The question here is which of 10 crystals that contain germanium reaches a minimum direct gap of 1.830 eV, give or take 0.100 eV. We calculated the minimum direct gap one candidate at a time, using PBE in the unnamed code. From earlier calculations we already know the volume per atom for every candidate. These values are shown here:

```
candidate                  volume per atom (Å³)
Ge2SnTe3 (C2/m)                          29.042
Mg2SiGeO6 (R3)                            9.567
HfGeO4 (I4_1/a)                          10.644
Si9Ge (I-4m2)                            20.740
Si5Ge (P3m1)                             20.931
ZrGeO4 (I4_1/a)                          10.755
Ge2C3 (R-3m)                             11.135
Ge3N4 (P31c)                             12.810
SiGeO4 (Pmmm)                             8.894
TiGeO3 (cubic perovskite)                11.685
```

For crystals that contain germanium, a larger volume per atom usually goes along with a smaller minimum direct gap, based on earlier results. This helped us choose the next candidate.

First we calculated SiGeO4: 2.621 eV.

Since this is too high, the next candidate should have a larger volume per atom. We chose TiGeO3 (11.685 Å³) and got 2.152 eV.

Drawing a straight line through the two latest results, we expect the target near a volume per atom of 13.601 Å³. The closest remaining candidate is Ge3N4 at 12.810 Å³, which gives 1.980 eV.

This is too high, so next we tried a crystal with a larger volume per atom: Si9Ge, whose volume per atom is 20.740 Å³. It gives 0.544 eV.

That is where we had to stop. Our results and the search rule point to a volume per atom somewhere between 12.810 Å³ and 20.740 Å³, and none of the candidates left on the list sits in that range. Ge3N4 came closest, with 1.980 eV.